### Search over pressure for a target volume per atom of InB3SbN3 (Pmm2)

Calculations with PBE+D3(BJ) in VASP 6.6.1 were used to find at which pressure the volume per atom of InB3SbN3 (Pmm2) came to 19.616 Å³, within 0.300 Å³. Only 0, 2, 4, 6 and 8 GPa were available as settings for the runs.

The first run, at 4 GPa, gave 16.272 Å³.

The value so far was too low. Since pressure lowers the volume per atom, the next run used 0 GPa, which gave 19.485 Å³.

The result matched the target of 19.616 Å³ within the tolerance, and no further runs were made.